Which of 8 crystals of space group P-43m has a minimum optical phonon frequency of 23 cm⁻¹, within 5 cm⁻¹? Minimum optical phonon frequency is calculated one candidate at a time with MACE-MPA-0 in MACE.

Mean nearest-neighbour distance for each candidate, from earlier calculations:

| candidate | mean nearest-neighbour distance (Å) |
|---|---|
| GaIn3As4 | 2.58 |
| Na3CuI4 | 2.83 |
| Rb4VS4 | 2.72 |
| KSrIn3P4 | 2.79 |
| Ti4GeC3 | 2.12 |
| B4AsN3 | 1.70 |
| Al4AsN3 | 2.00 |
| Ga4AsN3 | 2.07 |

In earlier results for crystals of space group P-43m, the minimum optical phonon frequency is mostly lower when the mean nearest-neighbour distance is larger. This is used to pick candidates.

1. Start with B4AsN3. Its minimum optical phonon frequency is 317 cm⁻¹.
2. This is too high, so a crystal with a larger mean nearest-neighbour distance is taken next: Na3CuI4, whose mean nearest-neighbour distance is 2.83 Å. It gives 26 cm⁻¹.

This crystal lies within tolerance of the target, and the search is complete.